### Finding a suitable formation energy among crystals that contain strontium

I wanted to find out which of 11 crystals that contain strontium had a formation energy of −1.7690 eV/atom, within 0.1000 eV/atom. The candidates were calculated one at a time with MACE-MPA-0 in MACE.

The table below lists the volume per atom of each candidate, taken from earlier calculations.

```
candidate,volume per atom (Å³)
BaSrAl8 (Cmmm),22.939
Sr2LaTiO6 (Fm-3m),15.567
SrCaHfSnO6 (I-4),13.413
SrCa2Te3 (C2/c),34.528
BaSrSn2Se6 (Imm2),29.738
Sr2LaTaAs4 (C2/m),26.708
Sr2CuO4 (I4/mmm),13.593
Rb3Sr (Cu3Au type),81.292
Sr2CaOsO6 (Fm-3m),14.362
Sr2Tl2CuO6 (Cmce),15.107
Sr2RuGeO6 (I4/m),12.110
```

Among crystals that contain strontium, a larger volume per atom had mostly come with a higher formation energy in earlier results, so this trend was followed when picking candidates. First, Sr2LaTiO6 was calculated, giving a formation energy of −2.9279 eV/atom. The value was too low. The next candidate therefore had a larger volume per atom: SrCa2Te3, with 34.528 Å³, which gave −1.7023 eV/atom. Since this was close enough to −1.7690 eV/atom, this crystal was the one looked for and the search ended after two runs.